**A search among films that contain oxygen for a crystal with a given surface energy**

Which of 10 films that contain oxygen has a surface energy of 1.09 J/m², within 0.04 J/m²? We calculate the surface energy one candidate at a time with rigid-ion Morse in LAMMPS. For each candidate, the mean nearest-neighbour distance has already been calculated, and these values are collected in the following table.

```
candidate       crystal structure    film  mean nearest-neighbour distance (Å)
TiSiO4(010)                  Cmmm  12.5 Å                                 1.80
BaSrTiO4(100)                I4mm   3.9 Å                                 2.12
BaSrO2(11-20)               P-6m2   3.6 Å                                 2.43
SrCa3O4(010)                 C2/m   8.6 Å                                 2.37
MgGeO3(0001)                  R-3  18.3 Å                                 1.88
Mg3ZnO4(010)                 C2/m   7.5 Å                                 2.04
MgZrO3(11-20)                 R3c   8.0 Å                                 2.02
MgSiO3(001)                  Pnma   7.2 Å                                 1.80
MgZn3O4(11-20)                R3m   8.1 Å                                 1.93
SrZnO2(010)                  Pnma   6.6 Å                                 2.06
```

Since earlier results for films that contain oxygen show a larger mean nearest-neighbour distance mostly accompanying a lower surface energy, the search among them relied on this tendency.

The first candidate is Mg3ZnO4(010), whose surface energy comes out as 2.00 J/m².

The value exceeds the target, so the next candidate has a larger mean nearest-neighbour distance. This is BaSrO2(11-20), with 2.43 Å, and it gives 0.97 J/m².

From the last two results, a linear estimate suggests a mean nearest-neighbour distance of about 2.38 Å. Among the remaining crystals, SrCa3O4(010) (2.37 Å) lies nearest and gives 1.32 J/m².

Taken together, the results so far and the rule that guided the search place the wanted crystal at a mean nearest-neighbour distance between 2.37 Å and 2.43 Å, yet none of the candidates still untried falls in that interval. The closest result came from BaSrO2(11-20), at 0.97 J/m², and the search ends here after three runs.